Let's find the pressure at which the mean nearest-neighbour distance of Sc3In2N5 (Immm) hits 2.1874 Å, within 0.0030 Å. We use Quantum ESPRESSO with LDA for each run. The settings we can run are 0, 5, 10 and 20 GPa, and those are the only ones available to us.

The first run is at 5 GPa, and it gives 2.2029 Å.

Here the physics tells us where to go: pressure usually brings the atoms closer together. Our value is too high, so we step to 10 GPa and get 2.1880 Å. This result is close enough to the target of 2.1874 Å, which ends the search.